To find a Debye temperature of 514 K, within 10 K, among 11 crystals that contain tantalum, we evaluate the candidates one at a time with PET-OMat-S in UPET.

Previous calculations fix the volume per atom of every candidate. The table below gathers these results.

```
candidate	structure	volume per atom (Å³)
TaIrSn	half-Heusler	20.140
Ta3Ga	Pm-3n	17.560
TaAl6Cu2Mo2	Cm	14.980
Ta2SiC	R-3m	14.071
ScTaFeCo	P4mm	14.887
Ta3Fe	Fm-3m	16.165
Ta2NbN3	P-6	11.643
Rb2TaCl6	Fm-3m	30.441
TaV2C3	P-62c	10.049
TaNb5C6	Amm2	11.727
TiTaO4	Pmn2_1	11.484
```

The choice follows a trend from earlier results for crystals that contain tantalum: those with a larger volume per atom mostly have a lower Debye temperature.

1. We begin with Ta2SiC and obtain 229 K.
2. That is too low, so the next candidate has a smaller volume per atom: TaV2C3, at 10.049 Å³. It gives 634 K.
3. The last two results, joined by a straight line, reach the target at a volume per atom of about 11.241 Å³. Next comes TiTaO4, the closest left at 11.484 Å³, which gives 508 K.

This meets the target of 514 K, so this crystal is the one sought.